The aim is to find, among 8 crystals that contain magnesium, one with an effective hole mass of 0.587 mₑ, to within 0.020 mₑ. The effective hole mass is calculated with PBEsol in VASP 6.6.1, one candidate at a time. The minimum direct gap of each candidate, from earlier calculations, is listed below.

\begin{tabular}{lr}
\hline
candidate & minimum direct gap (eV) \\
\hline
Mg2MoSiO7 (Cm) & 2.614 \\
MgZn2CdS4 (R3m) & 1.591 \\
Mg2GaCuTe4 (I-42m) & 0.901 \\
Mg3HgSe4 (Pm) & 1.154 \\
Mg2Cd2SeS3 (Cm) & 1.764 \\
Mg4Te3Se (P-43m) & 2.046 \\
MgCdO2 (I-42d) & 1.149 \\
MgCd2HgTe4 (Cm) & 0.644 \\
\hline
\end{tabular}

Earlier results suggest that, within crystals that contain magnesium, the effective hole mass is mostly larger where the minimum direct gap is larger. This informs the next choice. Candidate one is Mg3HgSe4: 0.351 mₑ. Below target. Next is MgZn2CdS4, whose minimum direct gap is larger, at 1.591 eV. It returns 0.497 mₑ. A linear estimate from the last two results places the target near a minimum direct gap of 1.860 eV. The closest remaining candidate is Mg2Cd2SeS3, at 1.764 eV, which gives 0.581 mₑ. The search ends with this crystal, which meets the target after three runs.